Screening crystals of space group Pmm2 that contain phosphorus for a given bulk modulus

Which of 14 crystals of space group Pmm2 that contain phosphorus has a bulk modulus of 58.43 GPa, within 0.90 GPa? To answer this, candidates are calculated one after another using PBEsol in VASP.

The formation energy of each candidate is known from earlier calculations and is listed below.

<table>
<tr><th>candidate</th><th>formation energy (eV/atom)</th></tr>
<tr><td>In4As3P</td><td>-0.1918</td></tr>
<tr><td>Al6Sb3AsP2</td><td>-0.2704</td></tr>
<tr><td>Ga4As3P</td><td>-0.3298</td></tr>
<tr><td>In6As4PN</td><td>-0.0983</td></tr>
<tr><td>Al2In2SbAsP2</td><td>-0.2508</td></tr>
<tr><td>Ga3InSbAs2P</td><td>-0.2317</td></tr>
<tr><td>Al4As3P</td><td>-0.4646</td></tr>
<tr><td>Al4Bi2SbP</td><td>-0.0512</td></tr>
<tr><td>Ta2WMoP4</td><td>-0.7980</td></tr>
<tr><td>AlGa5As4P2</td><td>-0.3537</td></tr>
<tr><td>Al4SbAsP2</td><td>-0.3797</td></tr>
<tr><td>Al4SbAs2P</td><td>-0.3519</td></tr>
<tr><td>GaInBiP</td><td>-0.0156</td></tr>
<tr><td>AlGa5As3P3</td><td>-0.3685</td></tr>
</table>

Earlier results for crystals of space group Pmm2 that contain phosphorus show that those with a higher formation energy mostly have a lower bulk modulus, and this guides the choice of candidates.

Starting with AlGa5As3P3 gives a bulk modulus of 77.47 GPa. The result lies above the target. The next choice, Al6Sb3AsP2, has a higher formation energy of -0.2704 eV/atom and gives 64.90 GPa. Linear estimate from the last two results: formation energy about -0.2199 eV/atom. Closest remaining candidate: Ga3InSbAs2P, at -0.2317 eV/atom. Result: 63.66 GPa. With the value above the target, a candidate with a higher formation energy is needed, and In4As3P (-0.1918 eV/atom) gives 57.97 GPa. This is the crystal that was sought, and the search ends here.